The search covers 16 films with (010) faces and looks for an ionisation energy of 5.6 eV, allowing 0.2 eV. Candidates are calculated singly with HSE06, using VASP 6.6.1. The structures used here were relaxed beforehand with r2SCAN, a separate method from the one used for the properties. The table below lists the band gap of each candidate, as known from earlier calculations.

| candidate | crystal structure | film | band gap (eV) |
|---|---|---|---|
| HfTiSe4(010) | P2_1/m | 7.7 Å | 1.58 |
| Na3In2CoO6(010) | C2/m | 9.4 Å | 2.81 |
| AgSbSe(010) | Pnma | 4.3 Å | 0.81 |
| TiGeO4(010) | Cmmm | 6.4 Å | 3.37 |
| Cd3SeS2(010) | Imm2 | 12.6 Å | 2.23 |
| MgZn2CdS4(010) | Cm | 3.9 Å | 4.07 |
| SiSn(010) | Imm2 | 11.1 Å, H-capped | 1.37 |
| YSc2AlInN5(010) | Imm2 | 9.2 Å | 2.06 |
| Al3GaIn2As3P3(010) | Cm | 6.1 Å | 1.19 |
| ZrGeO4(010) | P2_1/c | 7.0 Å | 4.50 |
| GaIn4Sb3As2(010) | Cm | 6.7 Å | 0.84 |
| Zn2CdHg3Te6(010) | Cm | 6.7 Å | 2.30 |
| GaIn3Sb2As2(010) | Cm | 6.6 Å | 0.84 |
| Pb4Te2SeS(010) | C2/m | 4.4 Å | 2.00 |
| Sc2GeTe3Se(010) | Imm2 | 11.6 Å | 1.01 |
| Sc3AlInN5(010) | Imm2 | 4.5 Å | 2.32 |

In earlier results for films with (010) faces, crystals whose band gap is larger mostly have an ionisation energy that is higher, which serves as a guide for the selection. Starting the search, GaIn4Sb3As2(010) is calculated first and gives 5.1 eV. The result falls short of the target, so the search moves to Al3GaIn2As3P3(010), whose band gap of 1.19 eV is larger. It gives 5.7 eV. This crystal satisfies the target within the tolerance, which ends the search after two runs.